Let us find, among 15 crystals that contain zinc, one whose minimum direct gap is 4.6 eV within 0.1 eV. We calculate the candidates one by one with GLLB-SC in GPAW 26.7.0. The structures used here were relaxed beforehand with PBEsol. The candidates and their known mean atomic mass are as follows.

```
candidate         mean atomic mass (u)
MgZn2Te3 (P3m1)                     90
CdZnS2 (P3m1)                       60
ZnHgSeS (R3m)                       94
ZnPbSe2 (P3m1)                     108
ScZnAlC2 (P-4m2)                    32
Zn3Se2S (P3m1)                      64
ZnPbPF (P4/nmm)                     81
MgZn2Be2O5 (Cm)                     25
ZnGeO3 (R-3)                        37
Zn5Te4Se (I-4)                      92
Sr2ZnN2 (I4/mmm)                    54
ZnCd2SeS2 (P3m1)                    72
Li2ZnCdF6 (R3)                      31
Zn2SnS3 (P3m1)                      58
ZnSiCS (R3m)                        34
```

For crystals that contain zinc, earlier results show the mean atomic mass and the minimum direct gap mostly moving in opposite directions, so a higher mean atomic mass suggests a smaller minimum direct gap. That guides our choice.

We start with ScZnAlC2, which gives 1.8 eV. Being below the target, the result points to a lower mean atomic mass. For MgZn2Be2O5 (mean atomic mass 25 u), the calculation gave 4.6 eV. The result is close enough, so the search can stop here with this crystal.